# A target effective electron mass among crystals of four elements

Our search covers 10 crystals of four elements. The target is an effective electron mass of 0.182 mₑ with a tolerance of 0.030 mₑ. Each step is one calculation with TPSS in VASP. The band gap of each candidate has been calculated before. These results are collected below.

| candidate | structure | band gap (eV) |
|---|---|---|
| KYMgN2 | P-4m2 | 1.111 |
| Ca2ScTaO6 | Fm-3m | 3.271 |
| Ba3Ti2SnO9 | Amm2 | 2.339 |
| Ca2TiPbO6 | P4/mmm | 0.586 |
| ScTaPb2O6 | Fm-3m | 2.595 |
| BaCaHf2O6 | Amm2 | 3.804 |
| ScTaSn2O6 | Fm-3m | 1.851 |
| HfTiGe2O6 | Fm-3m | 1.771 |
| Zr2HfTiO8 | P1 | 2.852 |
| ScAlBi2O6 | P4/mmm | 0.854 |

Earlier results for crystals of four elements show that those with a larger band gap mostly have a larger effective electron mass. We use this to guide the choice. We start the search with KYMgN2 and obtain 0.319 mₑ. The value is above the target. We therefore choose ScAlBi2O6, which has a smaller band gap of 0.854 eV, and obtain 0.163 mₑ. This crystal meets the target of 0.182 mₑ. The search took two runs.